To identify which of 14 crystals of four elements had an effective hole mass of 0.81 mₑ within 0.05 mₑ, the candidates were calculated individually with LDA in CP2K. The table below gives the band gap of every candidate, as known from previous calculations.

| candidate | band gap (eV) |
|---|---|
| ZnCd2Te2Se (Imm2) | 0.537 |
| NaY2FeO6 (R-3) | 0.760 |
| MgCd4Te3Se2 (I-4m2) | 0.669 |
| Sc3GaIn2N6 (P3m1) | 0.974 |
| Al4TeSeS2 (Pm) | 1.504 |
| AlGaInP3 (P3m1) | 1.016 |
| YSc2In2N5 (R3m) | 1.134 |
| MgCdSeS (Cm) | 1.354 |
| Y2VPO8 (I-4m2) | 3.017 |
| Cs2CdPbF6 (R-3m) | 2.971 |
| YScAlN3 (Imm2) | 0.375 |
| AlB3P2N2 (P-6m2) | 0.556 |
| B3SbAsP (P3m1) | 0.516 |
| ZrSnPb2O6 (R3m) | 2.912 |

In earlier results for crystals of four elements, crystals whose band gap was larger mostly also had a larger effective hole mass. Candidates were chosen with this in mind.

The first calculation, for ZnCd2Te2Se, yielded 0.13 mₑ. To raise the result, a candidate with a larger band gap was selected, namely YSc2In2N5 (1.134 eV). It gave 0.40 mₑ. As the value fell short of the target, the next candidate was Al4TeSeS2, whose band gap was larger at 1.504 eV. The result was 0.74 mₑ. Being too low, the result led to the choice of ZrSnPb2O6, a crystal with a larger band gap of 2.912 eV, which yielded 0.81 mₑ. With this result the search was complete, as the crystal met the target.